LDA calculations in GPAW, one candidate at a time, seek a change in volume per atom of -3.63 % (within 0.30 %) among 13 point defects in crystals that contain bismuth. The distance to the site's neighbours of each candidate is known from earlier calculations:

```
candidate   crystal structure                                             defect  mean distance to neighbours (Å)
Bi2Se                   P-3m1                                           12.5% Fe                             2.66
CdGeBi2                 P-4m2                                             25% Sn                             2.96
BiSbTe2Se                 R3m  12.5% I, +1.5% biaxial strain in the (0001) plane                             3.17
GaInBi2                   R3m                                           12.5% Se                             2.70
BiTe                    P-3m1                                           16.7% Se                             3.06
Cu2AuBi3                P-3m1                                             25% Li                             2.82
Bi2SeO2                I4/mmm                                             20% Te                             3.52
Ba2AgAuBi2              P-6m2                         Pb-doped, cell of 24 atoms                             3.01
Li2Mg2BiAs              P-4m2                                           12.5% Sn                             2.76
NaBiF4                   R-3m                         Zn-doped, cell of 24 atoms                             2.25
Bi2Se3                   R-3m                                           8.33% Cl                             3.08
Pt2Bi3               P6_3/mmc                                           16.7% Pb                             2.81
Al2BiSb                 P-4m2                                           12.5% Se                             2.58
```

In earlier results for point defects in crystals that contain bismuth, the change in volume per atom is mostly larger where the distance to the site's neighbours is larger. Candidates are chosen accordingly.

1. The search starts with Cu2AuBi3 with 25% Li, whose change in volume per atom comes out as 0.75 %.
2. Too high. Next is Zn-doped NaBiF4, whose distance to the site's neighbours is smaller at 2.25 Å, giving -5.78 %.
3. The last two results, joined by a straight line, reach the target at a distance to the site's neighbours of about 2.44 Å. Of the remaining crystals, Al2BiSb with 12.5% Se with 2.58 Å is closest. It gives -1.08 %.

Search ended without a match after three runs. From the results and the search rule, the wanted crystal should have a distance to the site's neighbours between 2.25 Å and 2.58 Å, but no untried candidate falls in that range. Closest result: Zn-doped NaBiF4, at -5.78 %.